### Tuning the mean nearest-neighbour distance of Cu2HgSnSe4 (I-42m) by biaxial strain in the (001) plane

To establish the biaxial strain in the (001) plane that gives Cu2HgSnSe4 (I-42m) a mean nearest-neighbour distance of 2.482 Å, within 0.001 Å, a series of r2SCAN calculations is run in VASP 6.6.1. Calculations are available only at -1.2, 0, +1.2 and +2.4 %.

At 0 %, the starting point, the calculation gives 2.474 Å. The value obtained so far is too low. Since stretching a crystal usually moves its atoms apart, the next setting is +2.4 %, which gives 2.490 Å.

The last two results, joined by a straight line, point to about +1.2 %. The nearest available setting is used, at +1.2 %, and gives 2.482 Å. The value is thus close enough to the target of 2.482 Å, and the search concludes.